Share of Se replaced by Te required for a target band gap in In4Se3S (single layer)

For In4Se3S (single layer), runs with PBEsol in Quantum ESPRESSO 7.5 were used to locate the share of Se replaced by Te that gives a band gap of 1.461 eV ± 0.020 eV. Prior to these calculations, all structures had been relaxed using r2SCAN. The search is restricted to the computed settings, namely 0, 33.3, 66.7 and 100 %.

At 33.3 %, the initial calculation yields 1.399 eV.

As the result falls short of the target and its dependence is not yet known, a further run is made at 0 %. It gives 1.505 eV.

No setting meets the tolerance. The target of 1.461 eV lies between the results for the neighbouring settings 0 % and 33.3 %, but neither is close enough. The closer of the two is 0 %, with 1.505 eV. A straight line between the two results reaches the target at about 14 %.